We search 11 crystals of space group Imm2 for one with a net spin moment per atom of 0.43 μB within 0.05 μB, calculating the net spin moment per atom with PBEsol in Quantum ESPRESSO 7.5 for one candidate at a time. For each candidate, the mean nearest-neighbour distance is known from earlier calculations and appears in the table below.

```
candidate	mean nearest-neighbour distance (Å)
AlCo2Cu2	2.4580
TaNbCr2O8	1.9345
FeCoPd	2.5161
NbV2WO8	1.9503
MnPtTe2	2.7358
FeCoNi	2.4439
TaNbCrN3	2.1009
HfTi2VO8	1.9353
MnFeCo2	2.4224
FeCoPt	2.5511
SrRu2PbO6	2.0809
```

Among crystals of space group Imm2, a larger mean nearest-neighbour distance mostly goes with a larger net spin moment per atom in earlier results. We use this trend to choose the next candidate.

Starting with FeCoNi, we find a net spin moment per atom of 1.62 μB. This is too high, so we turn to a crystal with a smaller mean nearest-neighbour distance: HfTi2VO8, with 1.9353 Å, gives 0.08 μB. The straight line through the last two results meets the target at a mean nearest-neighbour distance of about 2.0509 Å, so SrRu2PbO6, with 2.0809 Å, comes next. It gives 0.31 μB. A linear estimate from the last two points suggests a mean nearest-neighbour distance near 2.1569 Å. The closest remaining candidate is TaNbCrN3, at 2.1009 Å, giving 0.41 μB. We reach the target with TaNbCrN3, at 0.41 μB, after four runs in total.